I search for the thickness of a film with (100) faces that gives GeO2 (rutile) an electron affinity of 5.83 eV, within 0.01 eV. The runs use LAK in VASP. The structures come from an earlier relaxation with r2SCAN, not with the method used here. The available runs cover 4.4, 6.6, 8.9 and 11.1 Å, with nothing in between.

My first run is at 4.4 Å. It gives 5.65 eV.

A value below the target came from the very first run, which used an extreme setting. Only the settings on the opposite side are left, and 6.6 Å is tried next, giving 5.72 eV.

Since the last step goes the right way without getting there, I try 8.9 Å, further on, and get 5.78 eV.

That is the right direction, but not yet far enough. At 11.1 Å, further on, I get 5.82 eV.

That result is close enough to 5.83 eV, and the search ends after four runs.